## The lattice parameter a of ZrTiO4 (P-4m2) as a function of pressure

Calculations with PET-OMAD-S in UPET 0.3.1 serve to find the pressure that brings the lattice parameter a of ZrTiO4 (P-4m2) to 3.4592 Å, to within 0.0020 Å. Calculations are available only at 0, 2, 4 and 8 GPa, so the answer must be chosen from these settings.

The first run, at 0 GPa, gives 3.4755 Å. Because pressure usually shortens the lattice parameters, a value that is too high calls for a move to 4 GPa. That setting gives 3.4580 Å. With this result inside the tolerance, the search stops.